To settle which biaxial strain in the (001) plane yields a minimum direct gap of 0.24 eV for PdSb2 (C2/c), within 0.01 eV, a series of r2SCAN calculations was run in VASP 6.6.1. Runs are available at -3.6, -2.4, -1.2 and 0 % and at no other settings.

To begin with, a run at 0 % gives 0.42 eV. The search began at the edge of the range, where the result turned out too high. That narrowed the options to settings on one side only, and the following run, with -2.4 %, gives 0.33 eV. The last step went the right way but not far enough, so the next run goes further, to -3.6 %. It gives 0.24 eV. That falls inside the tolerance, which brings the search to a close.